**Crystals of space group P-43m: search for a given isotopically pure lattice thermal conductivity at 300 K**

The question was which of 8 crystals of space group P-43m has an isotopically pure lattice thermal conductivity at 300 K of 32.0 W/(m K), within 1.0 W/(m K). We calculated the isotopically pure lattice thermal conductivity at 300 K for one candidate at a time with PET-MAD-S 1.6 in UPET 0.3.1.

Values of Debye temperature for all candidates were available from earlier calculations:

| candidate | elastic Debye temperature (K) |
|---|---|
| Ga4As3P | 342 |
| Zn4SeS3 | 331 |
| AlGa3P4 | 441 |
| Ga4SbAs3 | 304 |
| GaB3P4 | 783 |
| Al3InAs4 | 330 |
| Ga4AsP3 | 389 |
| Ga4SbP3 | 361 |

The choice followed earlier results for crystals of space group P-43m, in which a higher Debye temperature was mostly accompanied by a higher isotopically pure lattice thermal conductivity at 300 K. The first candidate was Ga4SbP3, and its isotopically pure lattice thermal conductivity at 300 K came out as 36.1 W/(m K). The value was above the target. We moved to a lower Debye temperature and took Ga4As3P (342 K), which gave 31.7 W/(m K). So this was the crystal in question, found after two runs.